# Finding the biaxial strain in the (100) plane that gives LaYHf2O7 (Imma) a target in-plane stress

For LaYHf2O7 (Imma) we ask which biaxial strain in the (100) plane gives an in-plane stress of -1.77 GPa within 0.30 GPa. The answer comes from a series of PBEsol calculations carried out in VASP 6.6.1. Our choice is restricted to -1, -0.5, +0.5 and +1 %, because these are the only settings at which a run can be done.

Our first calculation is at -1 %. It gives -3.51 GPa. The value so far is too low. Since more stretching needs more tensile stress, the next run uses +0.5 %, which gives 1.73 GPa. Drawing a straight line through the last two points, we expect the target at about -0.50 %. At -0.5 %, the nearest setting we can use, the result is -1.72 GPa. That is within the tolerance, and the search ends here.